The task is to find which of 10 films that contain iron has a density of states near the Fermi level of 1.2 states/eV per atom, within 0.1 states/eV per atom. The density of states near the Fermi level is calculated for one candidate at a time with PBEsol in GPAW 26.7.0.

Values of mean nearest-neighbour distance for each candidate, from earlier calculations, are listed below.

<table>
<tr><th>candidate</th><th>crystal structure</th><th>film</th><th>mean nearest-neighbour distance (Å)</th></tr>
<tr><td>FeCo4(100)</td><td>C2/m</td><td>3.6 Å</td><td>2.363</td></tr>
<tr><td>Mn2Fe3Co5(010)</td><td>–</td><td>10 Å, Mn at the surface</td><td>2.389</td></tr>
<tr><td>FeCo(010)</td><td>Cmmm</td><td>12.0 Å</td><td>2.400</td></tr>
<tr><td>FeCoB2(010)</td><td>Pmc2_1</td><td>3.9 Å</td><td>1.861</td></tr>
<tr><td>FeNiB2(010)</td><td>–</td><td>7 Å, Fe at the surface</td><td>1.925</td></tr>
<tr><td>FeNiF4(010)</td><td>Cmmm</td><td>6.7 Å</td><td>2.008</td></tr>
<tr><td>Fe3Sn(110)</td><td>Fm-3m</td><td>6.3 Å</td><td>2.528</td></tr>
<tr><td>Ta2Fe(110)</td><td>–</td><td>14 Å, Fe at the surface</td><td>2.596</td></tr>
<tr><td>FeB4(010)</td><td>Pnnm</td><td>7.9 Å</td><td>1.741</td></tr>
<tr><td>Fe2CoRh(110)</td><td>Heusler</td><td>6.1 Å</td><td>2.461</td></tr>
</table>

Among films that contain iron, a larger mean nearest-neighbour distance has mostly been found together with a higher density of states near the Fermi level in earlier results. This trend is used to select candidates.

The first candidate is FeCoB2(010). Its density of states near the Fermi level comes out as 0.9 states/eV per atom. Since the value is below the target, FeCo4(100) is chosen next for its larger mean nearest-neighbour distance of 2.363 Å. It yields 1.1 states/eV per atom. This is the required crystal. The search is complete after two runs.